Which pressure brings Ti3Nb2N5 (R-3m) to the wanted lattice parameter a?

Our target is a lattice parameter a of 3.028 Å for Ti3Nb2N5 (R-3m), within 0.002 Å. We vary the pressure and calculate each setting with PBE in CP2K. At present the workflow accepts just the settings 0, 3, 6 and 12 GPa.

Our first run uses 6 GPa and returns 3.017 Å. The last run leaves the value too low. It is known that pressure usually shortens the lattice parameters. Accordingly, the next run takes 3 GPa, giving 3.027 Å. The value is close enough to 3.028 Å, so no further runs follow.